**Finding a target mean nearest-neighbour distance among crystals of space group R-3m that contain palladium**

The question is which of 8 crystals of space group R-3m that contain palladium has a mean nearest-neighbour distance of 2.6577 Å, within 0.0300 Å. The mean nearest-neighbour distance is calculated for one candidate at a time with CHGNet 0.3.0 in the chgnet package.

The table below gives the known mean atomic mass of every candidate.

| candidate | mean atomic mass (u) |
|---|---|
| CoCu3Pd4O8 | 50.20 |
| CoPd | 82.68 |
| CoPdO2 | 49.34 |
| CuPdO2 | 50.49 |
| AuPd | 151.69 |
| FePd3 | 93.78 |
| NiPd | 82.56 |
| Co3CuPd4O8 | 49.63 |

For crystals of space group R-3m that contain palladium, earlier results indicate that the mean nearest-neighbour distance is mostly larger when the mean atomic mass is higher. This trend was applied when selecting candidates. A first calculation for CuPdO2 yields 1.9876 Å. The value lies below the target, and a candidate with a higher mean atomic mass is taken: FePd3 (93.78 u), which gives 2.6509 Å. The search is complete at this point. The crystal sought is this one, found after two runs.